### Volume per atom of AlGaIn2Sb4 (Cm) as a function of share of Sb replaced by As

Which share of Sb replaced by As brings the volume per atom of AlGaIn2Sb4 (Cm) to 28.2 Å³? We accept results within 0.3 Å³. Each run is done with UPET at the PET-OMAD-S level. Runs are only possible at 0, 25, 50, 75 and 100 %.

The search begins at 0 %, with a result of 31.7 Å³.

Run one sat at the edge of the available settings. The value it gave was too high. So the search can only move one way from here. Next up is 25 %, which gives 30.0 Å³.

Drawing a straight line through the last two results gives about 51 %. The next run is at 50 %, the nearest option. The result is 28.4 Å³.

This value is close enough to the target of 28.2 Å³. The search took three runs.